The question is which strain along [010] under uniaxial stress brings the volume per atom of SbSI (Pnma) to 29.95 Å³, within 0.02 Å³. Calculations with rev-vdW-DF2 in Quantum ESPRESSO 7.5 answer it. The available settings are limited to -1.2, 0, +1.2 and +2.4 %.

Run 1 at 0 % yields 30.09 Å³. Stretching a crystal usually gives it more volume. With the value too high, the next run uses -1.2 % and gives 29.95 Å³. The target is 29.95 Å³, and this result is within tolerance. The search ends after two runs.